This record addresses the following question: at which strain along [001] under uniaxial stress does the density of Au2Pd10SeS (I4/mmm) reach 12.07 g/cm³, within 0.01 g/cm³? The answer is determined by calculations with PBEsol in VASP. The search is restricted to the computed settings, namely -1, 0, +1 and +2 %.

The run at 0 %, the first of the series, gives 12.03 g/cm³. As stretching a crystal usually lowers its density, and the value obtained so far was too low, the search continued with -1 %. The result was 12.06 g/cm³. The result is close enough to 12.07 g/cm³, so no further runs are needed. The search took two runs.